We sought the crystal among 11 crystals of four elements whose mean nearest-neighbour distance is 2.148 Å, within 0.040 Å. The mean nearest-neighbour distance was calculated for one candidate at a time with LDA in SIESTA.

The table below gives the known mean atomic mass for each candidate.

```
candidate    structure  mean atomic mass (u)
GaIn3Se2S2        P3m1                    80
ZrSnTeS3          P3m1                    72
In5Ag3Sn3Sb       Amm2                   115
Y2C2IBr             Cm                    68
Zn5TeSe2S2        Imm2                    68
Mo4Te4SeS3          Pm                    89
YAl2GaN4            Cm                    34
ZrReTeS3          P3m1                    84
MgAgBO3       P6_3/mmc                    32
LiCuPbN2         P-4m2                    61
LiAlC2O6           R-3                    15
```

For crystals of four elements, earlier results indicate that the mean nearest-neighbour distance is mostly larger where the mean atomic mass is higher. The choice of candidates follows this trend.

The first candidate was Zn5TeSe2S2, with a mean nearest-neighbour distance of 2.380 Å.

Since the value was above the target, we chose a crystal with a lower mean atomic mass. The choice was LiCuPbN2, at 61 u, which gave 2.166 Å.

It is therefore the crystal that was looked for. The search required two runs.